This section looks for a crystal among 12 crystals that contain chlorine whose effective hole mass is 0.6 mₑ, give or take 0.1 mₑ. Candidates are calculated one by one with LDA in FLEUR MaX-R8.1. All calculations start from structures that had already been relaxed with PBEsol.

Earlier calculations give the band gap of each candidate, as listed below.

```
candidate        structure  band gap (eV)
CuCl           zinc blende          0.525
Na4MgCdCl8            P2/m          3.781
Na2BrCl             P4/mmm          4.253
PbCl2             fluorite          3.116
CsPbBrCl2           P4/mmm          1.468
CaCl2             fluorite          4.511
SrClF               P4/nmm          5.584
Cs2Pb2BrCl5           Cmmm          1.826
SrCl2             fluorite          4.992
Cs2SnPbBr3Cl3         Cmmm          0.705
Cs3RbCl4             Im-3m          4.734
Li4ClF3              Pm-3m          7.254
```

Earlier results for crystals that contain chlorine show that those with a larger band gap mostly have a larger effective hole mass, which helps guide the choice here.

The search opens with CaCl2, and its effective hole mass is 0.9 mₑ. Too high, so a smaller band gap is called for. The next choice is PbCl2, at 3.116 eV, and it yields 1.3 mₑ. Here the trend fails: PbCl2 lands further from the target, so factors other than the band gap must play a part. The search goes on. Since the result is above the target, the next candidate should have a smaller band gap. We pick CuCl (0.525 eV), which gives 0.6 mₑ. It therefore matches the target of 0.6 mₑ, and the search is complete.